Adjusting biaxial strain in the (110) plane to reach a chosen band gap in Cs3Sb (Fm-3m)

Using GPAW with GLLB-SC, the search determines the biaxial strain in the (110) plane at which the band gap of Cs3Sb (Fm-3m) equals 2.21 eV, within a tolerance of 0.01 eV. The geometries entering the workflow had already been relaxed using PBE, not the method of the property calculations. The available settings are 0, +0.8, +1.6 and +2.4 %, and runs at any other setting are not possible.

At +1.6 %, the starting point, the result is 2.27 eV. As the result is too high and the direction of change is not yet known, the workflow tries 0 % next and obtains 2.37 eV. A straight line through the last two runs reaches the target at about +2.56 %. The nearest available setting is +2.4 %, which gives 2.22 eV. Since the result falls inside the tolerance, the search is complete after three runs.

All of these runs are collected in the following table, in the sequence in which they were carried out.

```
strain (%)  band gap (eV)
1.6                  2.27
0                    2.37
2.4                  2.22
```